Calculations with optB88-vdW in SIESTA were made, one candidate at a time, to find which of 9 crystals that contain hafnium had a volume per atom of 19.3 Å³ within 0.6 Å³.

The mean atomic mass of each candidate was already known and is listed below.

| candidate | structure | mean atomic mass (u) |
|---|---|---|
| Hf3AsPS3 | P-6 | 92 |
| Hf2TiGeO8 | P2 | 50 |
| HfWSiGe | P2_1/m | 116 |
| Sr2HfTiO6 | P4/mmm | 50 |
| Hf3Te2Se4 | P3m1 | 123 |
| HfGeN2 | P4/mmm | 70 |
| ZrHf3O8 | C2/m | 63 |
| Hf2TiNbSe8 | Cmm2 | 94 |
| HfCl4 | P2/c | 64 |

For crystals that contain hafnium, a higher mean atomic mass had mostly gone with a larger volume per atom in earlier results, and this was used to decide which candidate to try.

For Hf3Te2Se4, the first candidate, the volume per atom came out as 27.5 Å³.

The result was too high. Next came Hf3AsPS3, with a lower mean atomic mass of 92 u, which gave 20.1 Å³.

This was too high, so a crystal with a lower mean atomic mass came next: HfGeN2, whose mean atomic mass was 70 u. It gave 12.2 Å³.

The search ended without a match. From the results so far and the rule that guided the search, the wanted crystal was expected to have a mean atomic mass between 70 u and 92 u, but none of the untried candidates fell in that range. The closest result was that of Hf3AsPS3, at 20.1 Å³.